**Finding the pressure that gives CdSe (zinc blende) a chosen band gap**

For CdSe (zinc blende), the band gap should reach 1.395 eV, give or take 0.008 eV. The setting varied is the pressure, and each run uses HSE06 in PySCF 2.15.1. The structures used here come from an earlier relaxation with PBEsol. Runs are available only at the following settings: 0, 1, 2, 3 and 4 GPa.

Starting at 0 GPa, the calculation gives 1.237 eV. Since the first value, taken at one end of the available settings, was too low, the remaining candidates all lie on a single side. Next comes 2 GPa, and it gives 1.321 eV.

A straight line through the last two runs reaches the target at about 3.8 GPa. The nearest available setting is 4 GPa, which gives 1.393 eV. That falls within the tolerance, which completes the search in three runs.

The table below lists all of these runs in the order in which they were made.

```
pressure (GPa)  band gap (eV)
0                       1.237
2                       1.321
4                       1.393
```